**A crystal of the required band gap among crystals with the wurtzite structure**

We searched among 12 crystals with the wurtzite structure for one with a band gap of 1.49 eV, within 0.07 eV, calculating the band gap of one candidate at a time with RPBE+D3 in GPAW 26.7.0. Each candidate's mean nearest-neighbour distance had been calculated earlier. The values were as follows.

| candidate | mean nearest-neighbour distance (Å) |
|---|---|
| CdTe | 2.84 |
| GaAs | 2.48 |
| HgTe | 2.86 |
| GaP | 2.39 |
| AlAs | 2.47 |
| ZnO | 2.01 |
| AlSb | 2.68 |
| ZnTe | 2.65 |
| InP | 2.57 |
| ZnS | 2.34 |
| InSb | 2.85 |
| ZnSe | 2.46 |

The choice was guided by earlier results for crystals with the wurtzite structure: among them, a larger mean nearest-neighbour distance mostly came with a smaller band gap.

1. A first run was made for AlSb, giving 1.06 eV.
2. Since the value was below the target, the search moved to a smaller mean nearest-neighbour distance with InP, at 2.57 Å, which gave 0.70 eV.
3. The calculation for InP moved the result away from the target. The rule of thumb had not held here, so mean nearest-neighbour distance could not be the whole story, and we went on. Since the value was below the target, the search moved to a smaller mean nearest-neighbour distance with ZnS, at 2.34 Å, which gave 2.36 eV.
4. From the last two results, a linear estimate gave a mean nearest-neighbour distance of about 2.46 Å. Of those not yet calculated, ZnSe was nearest at 2.46 Å. It gave 1.49 eV.

The result was within the tolerance of the target, which identified this crystal as the one sought.